Strain along [1-100] under uniaxial stress and the transverse strain of NiPtTe2 (P-3m1)

At which strain along [1-100] under uniaxial stress does the transverse strain of NiPtTe2 (P-3m1) equal −0.631 %, within 0.060 %? The question is answered by PBE calculations in GPAW 26.7.0. Calculations can be carried out only at the following settings: -1.5, -0.75, +0.75 and +1.5 %.

At −1.5 %, the first run yields 0.628 %. At this stage the result was too high. It is known that a crystal that is stretched in one direction usually shrinks across it. Accordingly, the search moved to −0.75 %, where the calculated value was 0.314 %. A linear estimate from the last two runs places the target near +1.51 %. The closest available setting is +1.5 %, which gives −0.603 %. This satisfies the tolerance. In total the search comprised three runs.

The table below lists each run in the sequence in which it was performed.

```
strain (%)  transverse strain (%)
−1.5                        0.628
−0.75                       0.314
1.5                        −0.603
```